## Adjusting biaxial strain in the (11-20) plane to obtain a given volume per atom for Ga2AsP (R3m)

This section determines the biaxial strain in the (11-20) plane at which Ga2AsP (R3m) attains a volume per atom of 22.546 Å³, within 0.050 Å³, using PET-OMat-S calculations carried out in UPET 0.3.1. Calculations are available at -1.5, -0.75, 0, +0.75 and +1.5 % and at no other settings.

The first run, at 0 %, gives 22.298 Å³. The value so far is too low. Since stretching a crystal usually gives it more volume, the next setting is +1.5 %, which gives 22.817 Å³. A straight line through the last two runs reaches the target at about +0.72 %. The nearest available setting is +0.75 %, which gives 22.555 Å³. That is close enough to the target of 22.546 Å³, so no further run is needed.